I looked for the pressure that brings the volume per atom of HfSnSe4 (P-4m2) to 25.56 Å³, within 0.04 Å³, using PBE in CP2K 2026.2 and trying one setting after another. Bear in mind that the calculations can be set up at 0, 0.5, 1, 1.5 and 2 GPa and at no other settings.

The first run, at 0 GPa, gave 25.80 Å³. Since the value was too high and pressure lowers the volume per atom, the sensible next step was 0.5 GPa. It gave 25.56 Å³. Since this lies within the tolerance, the search was complete after two runs.